We seek the pressure at which the density of SiGeO4 (P-3m1) reaches 2.465 g/cm³ within 0.005 g/cm³, using calculations with MACE-MPA-0+D3(BJ) in MACE. Computations were restricted to 0, 2, 4 and 6 GPa.

At 0 GPa, the first run yields 2.393 g/cm³.

The current value is too low, and pressure raises the density. Accordingly, 4 GPa is tried next and yields 2.465 g/cm³.

The target of 2.465 g/cm³ is thus met within tolerance, after two runs.